Locating the pressure at which SrCN2 (R-3m) attains a given minimum optical phonon frequency

We seek the pressure at which the minimum optical phonon frequency of SrCN2 (R-3m) equals 246 cm⁻¹ to within 3 cm⁻¹. The calculations use PBEsol as implemented in VASP. Runs are limited to 0, 2, 4, 6 and 8 GPa, and no intermediate settings are available.

At 0 GPa, the starting point, the result is 203 cm⁻¹. A value that is too low at the outermost setting leaves only one direction for the search. The next run therefore used 2 GPa, and the value obtained was 219 cm⁻¹. A linear estimate from the last two results places the target near 5.4 GPa. We therefore run at 6 GPa, the closest available setting, and obtain 245 cm⁻¹. The deviation from the target is now within the tolerance. In all, three runs were made.